This entry records the search for the biaxial strain in the (0001) plane at which the volume per atom of Si6SnC (R3m) reaches 19.41 Å³, within 0.02 Å³. Each run is a PBE calculation performed in GPAW 26.7.0. Calculations are available only at the following settings: 0, +0.5, +1 and +1.5 %.

The initial setting is 0 %, and the corresponding result is 19.12 Å³. So far the result is too low. It is known that stretching a crystal usually gives it more volume. The search therefore moves to +0.5 %, which yields 19.27 Å³. Linear estimation from the two latest results suggests a setting of about +0.97 %. The nearest one available, +1 %, returns 19.42 Å³. With this result inside the tolerance, the search is complete after three runs.

Each of the preceding runs appears below, listed in the order of calculation.

\begin{tabular}{lr}
\hline
strain (\%) & volume per atom (Å³) \\
\hline
0 & 19.12 \\
0.5 & 19.27 \\
1 & 19.42 \\
\hline
\end{tabular}